### Searching crystals of two elements for a wanted band gap

In this exercise, the band gap of 10 crystals of two elements is calculated one at a time with EV93 in VASP until one comes within 0.09 eV of 2.68 eV. Structures were not relaxed with the method used here but earlier, with r2SCAN.

The following table gives the mean atomic mass, which is known in advance for all candidates:

| candidate | structure | mean atomic mass (u) |
|---|---|---|
| SeO3 | R-3c | 31.74 |
| WO3 | P4/ncc | 57.96 |
| SiC | R3m | 20.05 |
| Ga2O3 | P6_3/mmc | 37.49 |
| SnC7 | P-43m | 25.35 |
| SiGe | Pmma | 50.36 |
| Au8Pt | I4/mmm | 196.76 |
| PtAs | NiAs type | 135.00 |
| CeO2 | fluorite | 57.37 |
| RuSi | CsCl type | 64.58 |

The choice is guided by earlier results for crystals of two elements, where a smaller band gap is mostly found together with a higher mean atomic mass.

1. We start with Au8Pt. Its band gap comes out as 0.00 eV.
2. Too low. A lower mean atomic mass is needed, so Ga2O3 (37.49 u) is next, giving 2.65 eV.

Here the search ends, since this is the crystal we wanted.